Among 9 crystals of three elements, which reaches a longitudinal speed of sound of 4.3 km/s to within 0.1 km/s? Calculations with UPET at the PET-OMat-S level, one crystal at a time, decide it. The mean nearest-neighbour distance of each candidate is known from earlier calculations and listed below.

```
candidate          mean nearest-neighbour distance (Å)
Pt8SeS7 (P1)                                    2.3413
Cu5RhMo2 (Amm2)                                 2.5697
GdCuSb (P6_3/mmc)                               2.7655
ScVW (Imma)                                     2.7917
Cd3HgSe4 (P-43m)                                2.6919
ZnFeTe2 (P-3m1)                                 2.6519
MoCS (Cmc2_1)                                   1.9022
MoSeO4 (Cmmm)                                   2.0317
Al3RhIr2 (P4/mmm)                               2.6008
```

Following earlier results for crystals of three elements, in which a larger mean nearest-neighbour distance mostly came with a lower longitudinal speed of sound, the choice is made accordingly. We start with MoSeO4, which gives 6.9 km/s. Since the value is too high, we pick Al3RhIr2 with its larger mean nearest-neighbour distance (2.6008 Å) and obtain 5.5 km/s. Too high. Next is ScVW, with the larger mean nearest-neighbour distance of 2.7917 Å, giving 4.3 km/s. The result is within tolerance, so this is the crystal sought, and the search ends after three runs.